Calculations with Stillinger-Weber in LAMMPS were used to determine the biaxial strain in the (0001) plane at which the volume per atom of CdS (wurtzite) reaches 24.308 Å³, within 0.060 Å³. No settings other than -1.5, -0.75, 0, +0.75 and +1.5 % were considered in the calculations.

First, a run at 0 % is performed, giving 24.833 Å³. The next run used −0.75 %, which gave 24.552 Å³. This setting was chosen on the side indicated by physics, since stretching a crystal usually gives it more volume and the preceding value was too high. By a linear estimate from the last two runs, the target lies at about −1.40 %. The run is made at the nearest available setting, −1.5 %, and gives 24.270 Å³. This value lies within the tolerance, so the search was concluded after three runs.